Mg2C3 (Pnnm) and the biaxial strain in the (001) plane needed for a target band gap

We look for the biaxial strain in the (001) plane that brings the band gap of Mg2C3 (Pnnm) to 2.23 eV, within 0.02 eV, using r2SCAN+rVV10 calculations in VASP. Each candidate setting must come from this list: -3.6, -2.4, -1.2 and 0 %.

A first calculation at 0 % yields 1.94 eV. The search starts at an extreme setting, and the value there is too low. That leaves only one direction to go. Setting −1.2 % comes next and yields 2.08 eV.

Drawing a straight line through the two latest points puts the target near −2.5 %. At −2.4 %, the nearest setting we can use, the value is 2.23 eV. That meets the target of 2.23 eV within the tolerance, so no further runs are needed.